## Crystals of space group Cmmm: screening by maximum zone-centre phonon frequency without LO shift

The aim is to identify, among 16 crystals of space group Cmmm, a crystal with a maximum zone-centre phonon frequency without LO shift within 20.00 cm⁻¹ of 214.75 cm⁻¹. The maximum zone-centre phonon frequency without LO shift is obtained with SevenNet-l3i5 in SevenNet 0.13.0 for a single candidate at a time. Earlier calculations provide the mean nearest-neighbour distance for every candidate. These values are given in the following table.

```
candidate	mean nearest-neighbour distance (Å)
HfTi2NbO8	2.01
ZrSiO4	1.87
VGeO4	1.91
ZrTiO4	2.01
HfSnO4	2.09
TaNbO4	2.03
TiTa	2.83
AgMo3	2.71
Hf2AlB2	2.24
MnFe3	2.44
AlRe2B2	2.14
BiAsO4	1.95
Lu2YAl3O9	1.98
Cr2MoO9	1.84
AlCoCu2	2.51
WMo	2.75
```

The selection is guided by a trend found earlier for crystals of space group Cmmm: those with a larger mean nearest-neighbour distance tend to have a lower maximum zone-centre phonon frequency without LO shift.

Starting with HfTi2NbO8, one obtains a maximum zone-centre phonon frequency without LO shift of 677.04 cm⁻¹. As the result exceeds the target, the next candidate should have a larger mean nearest-neighbour distance. AgMo3, with 2.71 Å, gives 216.39 cm⁻¹. Since this result is within the tolerance, the crystal in question is the one looked for.